We search for the share of O replaced by S at which the mean nearest-neighbour distance of WO3 (P6/mmm) equals 2.1102 Å within 0.0200 Å, using r2SCAN in VASP. Runs can only be done at 0, 33.3, 66.7, 77.8 and 100 %. Nothing in between is available.

The first run, at 33.3 %, gives 2.0147 Å.

This is too low, and a single run does not show which way to go. A second run at 66.7 % gives 2.1233 Å.

That is close enough to the target of 2.1102 Å, so the search stops here after two runs.